Search over share of P replaced by As for GaIn3P4 (Amm2). Target lattice parameter c: 12.0567 Å ± 0.0200 Å. Method MACE-MPA-0+D3(BJ), program MACE 0.3.16. We can compute at 0, 25, 50, 75 and 100 %, and at no setting in between.

At 50 % the result is 11.8179 Å. Below target. One run does not show which way to go, so 25 % is tried next: 11.7300 Å. The result moved away from the target, so 75 %, on the other side, is next: 11.9697 Å. A straight line through the last two runs reaches the target near 93 %. Nearest available setting 100 % gives 12.0655 Å. The target is met within tolerance after four runs. No further runs.